Question: which of the 9 films with (001) faces that contain tellurium has a band gap of 1.996 eV, within 0.090 eV? The band gap is calculated with r2SCAN in VASP, one candidate at a time.

The table lists the mean nearest-neighbour distance of each candidate as obtained in earlier calculations.

| candidate | crystal structure | film | mean nearest-neighbour distance (Å) |
|---|---|---|---|
| SrSnTe2(001) | – | 13 Å, Sn at the surface | 3.113 |
| KNaTe(001) | Pnma | 4.6 Å | 3.128 |
| Pb4TeSe2S(001) | C2/m | 21.3 Å | 2.915 |
| SrTe(001) | – | 13 Å, Sr at the surface | 3.318 |
| BaSrTe2(001) | – | 13 Å, Ba at the surface | 3.352 |
| Ta4InTe4Se4(001) | F-43m | 11.0 Å | 2.609 |
| ReTe2(001) | Pa-3 | 13.1 Å | 2.640 |
| RhTe2(001) | Pa-3 | 6.4 Å | 2.631 |
| Pb3TeSe2(001) | Immm | 6.6 Å | 3.084 |

The choice is guided by earlier results for films with (001) faces that contain tellurium, in which those with a larger mean nearest-neighbour distance mostly also have a larger band gap.

The first candidate is Pb3TeSe2(001). Its band gap: 0.000 eV. Below the target, so the choice moves to a larger mean nearest-neighbour distance. BaSrTe2(001) (3.352 Å) gives 1.961 eV. This meets the target of 1.996 eV, so the search ends with this crystal.